# Which of the crystals of space group P-43m has the wanted transverse speed of sound?

We search 12 crystals of space group P-43m for a transverse speed of sound of 3.943 km/s, within 0.200 km/s, calculating one candidate after another with r2SCAN as implemented in the unnamed plane-wave code.

The mean nearest-neighbour distance of every candidate is already known from earlier calculations. The table below collects these values.

| candidate | mean nearest-neighbour distance (Å) |
|---|---|
| SnC7 | 1.7138 |
| Sc4Au4Ge3Sn | 2.7103 |
| CrReO4 | 1.8050 |
| Li3NbS4 | 2.3692 |
| Y3ScPt4Bi4 | 2.8546 |
| Ge3C5 | 1.7773 |
| In4P3N | 2.3560 |
| Al3InN4 | 1.9380 |
| Ge5Sn3 | 2.5593 |
| Zn3CdO4 | 2.0062 |
| Sc3AlN4 | 2.0008 |
| Ga4PN3 | 2.0335 |

Earlier work on crystals of space group P-43m suggests a helpful rule for them: where the mean nearest-neighbour distance is larger, the transverse speed of sound is mostly lower. This guides the choice.

The first candidate is Al3InN4, with a transverse speed of sound of 4.818 km/s. The last result is too high, which points to a crystal with a larger mean nearest-neighbour distance. For Ga4PN3, with 2.0335 Å, we get 4.036 km/s. That settles it: this is the crystal the search set out to find.